Pressure as a control on the lattice parameter a of Ga2BiAs (P-4m2)

Using r2SCAN in VASP, we look for the pressure that brings the lattice parameter a of Ga2BiAs (P-4m2) to 5.2376 Å, within 0.0010 Å. Here the calculation accepts only a few settings, namely 0, 0.5, 1, 1.5 and 2 GPa.

We begin at 0 GPa, which gives 5.2654 Å. So far the result is too high. We know that pressure usually shortens the lattice parameters. This points us to 0.5 GPa, and the run there gives 5.2573 Å.

We fit a straight line to the last two runs and read off about 1.72 GPa. The run at 1.5 GPa, nearest to that, gives 5.2420 Å. A linear estimate from the last two runs points to about 1.79 GPa. We run at 2 GPa, the closest setting we have, and get 5.2346 Å. We find no setting within the tolerance. The results for 1.5 GPa and 2 GPa enclose the target, 5.2376 Å, and 2 GPa lies closest at 5.2346 Å. Drawing a straight line between the two, we estimate the target at about 1.80 GPa.